The aim is to find, among 9 crystals that contain bismuth, one with a lattice thermal conductivity at 300 K of 9 W/(m K), within 1 W/(m K). Candidates are calculated one by one with PBEsol in the unnamed code.

Each candidate's transverse speed of sound is already known from earlier calculations, as listed below.

```
candidate,structure,transverse speed of sound (km/s)
Al2In2BiP3,Amm2,2.482
Al2In2BiAs3,Amm2,2.205
Ga2In2Bi3As,Pmm2,1.606
GaIn2Bi3,I-4m2,1.448
AlGaBiAs,P3m1,2.079
AlIn2BiAs2,Cm,2.016
AlGaBi2,I-42d,1.789
AlGa3Bi2As2,Cmm2,2.145
In2BiAs,I-42d,1.725
```

In earlier results for crystals that contain bismuth, transverse speed of sound and lattice thermal conductivity at 300 K mostly rise together. A candidate with a higher transverse speed of sound is therefore expected to have a higher lattice thermal conductivity at 300 K.

Al2In2BiAs3 comes first. Its lattice thermal conductivity at 300 K is 7 W/(m K).

The result falls short of the target, so a crystal with a higher transverse speed of sound follows. Al2In2BiP3, with 2.482 km/s, gives 9 W/(m K).

This crystal meets the target of 9 W/(m K), and the search ends after two runs.